We look among 15 crystals that contain indium for one with a formation energy of 0.64 eV/atom, to within 0.07 eV/atom. Each candidate is calculated separately with PBE in Quantum ESPRESSO. From earlier calculations, the volume per atom of each candidate is already known:

<table>
<tr><th>candidate</th><th>structure</th><th>volume per atom (Å³)</th></tr>
<tr><td>In2MoO6</td><td>P4_2/mnm</td><td>12.7</td></tr>
<tr><td>GaInSbN</td><td>Pmm2</td><td>21.7</td></tr>
<tr><td>In2B</td><td>Pnnm</td><td>19.6</td></tr>
<tr><td>Sc8AlInN10</td><td>P-1</td><td>11.4</td></tr>
<tr><td>GaInSbN</td><td>R3m</td><td>22.5</td></tr>
<tr><td>In2CdGe2</td><td>I4_1/amd</td><td>25.4</td></tr>
<tr><td>Hf2InAuO6</td><td>P4/mmm</td><td>13.5</td></tr>
<tr><td>GaInN2</td><td>P3m1</td><td>13.8</td></tr>
<tr><td>AlGa3InSb5</td><td>R3m</td><td>31.2</td></tr>
<tr><td>ScInN2</td><td>Pmmn</td><td>12.2</td></tr>
<tr><td>GaInN2</td><td>R3m</td><td>13.9</td></tr>
<tr><td>ScInN2</td><td>P-4m2</td><td>15.3</td></tr>
<tr><td>Mn6InGeC2</td><td>P4/mmm</td><td>11.5</td></tr>
<tr><td>Mn2InBiO6</td><td>R3</td><td>12.0</td></tr>
<tr><td>Al2Ga2InAs2P3</td><td>Cm</td><td>22.9</td></tr>
</table>

For crystals that contain indium, previous results indicate that the formation energy mostly rises with the volume per atom: a larger volume per atom tends to mean a higher formation energy. The choice of candidate follows this trend. Starting with GaInN2 (R3m), we obtain -0.10 eV/atom. That is below the target, so the next candidate should have a larger volume per atom: In2B, whose volume per atom is 19.6 Å³. It gives 0.61 eV/atom. This crystal falls within the tolerance of the target, so the search ends with it.